Among 8 crystals of space group P4/mmm that contain oxygen, we searched for one with an elastic constant C11 of 303.60 GPa to within 4.00 GPa. Each candidate was calculated in turn with PET-MAD-S 1.6 as implemented in UPET.

Previous calculations give the mean nearest-neighbour distance of all candidates. They are summarised in the table that follows.

| candidate | mean nearest-neighbour distance (Å) |
|---|---|
| IrWO6 | 1.882 |
| Na2TiCrO6 | 1.988 |
| Sr2VAlO6 | 2.019 |
| GaPb2SbO6 | 2.108 |
| Na2TiMoO6 | 2.024 |
| Ba2HfPbO6 | 2.271 |
| ReWO6 | 1.873 |
| K2TaVO6 | 2.080 |

Earlier results for crystals of space group P4/mmm that contain oxygen show that those with a larger mean nearest-neighbour distance mostly have a lower elastic constant C11. This trend guides the choice of candidates. We started with ReWO6, which gave 622.22 GPa. The value was too high. The next candidate, Ba2HfPbO6, has a larger mean nearest-neighbour distance of 2.271 Å, and it gave 285.10 GPa. To raise the result, the next candidate needed a smaller mean nearest-neighbour distance. K2TaVO6, with 2.080 Å, gave 402.98 GPa. With the result above the target, we turned to GaPb2SbO6, whose mean nearest-neighbour distance of 2.108 Å is larger. It yielded 313.54 GPa. After four runs, no candidate met the search criterion. The values obtained, together with the selection rule, place the mean nearest-neighbour distance of the sought crystal between 2.108 Å and 2.271 Å. No remaining untested crystal has a mean nearest-neighbour distance in that range. The nearest value, 313.54 GPa, was obtained for GaPb2SbO6.